The question is at which biaxial strain in the (010) plane the volume per atom of Si3Ge (Imm2) reaches 21.44 Å³, within 0.02 Å³. I answered it with SevenNet-0 calculations in SevenNet 0.13.0. Only 0, +0.5, +1 and +1.5 % are available as settings for the runs, so intermediate values can't be checked directly.

First run: 0 %, giving 21.29 Å³.
As the value is too low and stretching a crystal usually gives it more volume, the search shifts to +0.5 %. That run gave 21.43 Å³.
That's within the tolerance, so the search is done.